Among 12 crystals of space group R32 that contain oxygen, one with a band gap of 4.9 eV, within 0.3 eV, is sought. Candidates are calculated one at a time with GLLB-SC in GPAW. Structures had been relaxed with PBEsol before these calculations. The candidates, with their known mean atomic mass:

<table>
<tr><th>candidate</th><th>mean atomic mass (u)</th></tr>
<tr><td>SrY2TiO6</td><td>40.9</td></tr>
<tr><td>Na2NbNO6</td><td>24.9</td></tr>
<tr><td>HfAl2PbO6</td><td>53.6</td></tr>
<tr><td>YScAl2O6</td><td>28.4</td></tr>
<tr><td>LiNb2AgO6</td><td>39.7</td></tr>
<tr><td>AlInO3</td><td>38.0</td></tr>
<tr><td>CaZrAl2O6</td><td>28.1</td></tr>
<tr><td>GaInO3</td><td>46.5</td></tr>
<tr><td>ScAlO3</td><td>24.0</td></tr>
<tr><td>CsBe2BO3F2</td><td>27.5</td></tr>
<tr><td>RbLiTa2O6</td><td>55.0</td></tr>
<tr><td>RbBe2BO3F2</td><td>22.3</td></tr>
</table>

The choice is guided by earlier results for crystals of space group R32 that contain oxygen: where the mean atomic mass is higher, the band gap is mostly smaller.

First candidate: HfAl2PbO6, giving 4.2 eV. Too low, hence a lower mean atomic mass. GaInO3, at 46.5 u, gives 3.5 eV. GaInO3 moved the result away from the target, so the mean atomic mass is not the only factor. The search continues. To bring the value up, SrY2TiO6 with a lower mean atomic mass (40.9 u) is calculated next: 4.4 eV. The last two results, joined by a straight line, reach the target at a mean atomic mass of about 37.8 u. Of the remaining crystals, AlInO3 with 38.0 u is closest. It gives 4.9 eV. With the result inside the tolerance of the target, this crystal is the one sought. The search took four runs.